# CaCu2O3 (Pmmn): density against biaxial strain in the (001) plane

Search for the biaxial strain in the (001) plane that brings the density of CaCu2O3 (Pmmn) to 4.991 g/cm³, within 0.004 g/cm³, using r2SCAN+D3(BJ)-ATM calculations in the unnamed plane-wave code. Calculations are limited to the settings -1, -0.5, 0, +0.5 and +1 %.

The first calculation, at 0 %, comes out at 4.967 g/cm³. The result is too low, and stretching a crystal usually lowers its density. Moved to −1 % accordingly, which gives 5.009 g/cm³. A straight line through the last two runs reaches the target at about −0.57 %. Nearest available setting is −0.5 %, which gives 4.989 g/cm³. Inside the tolerance, so search finished. Total: three runs.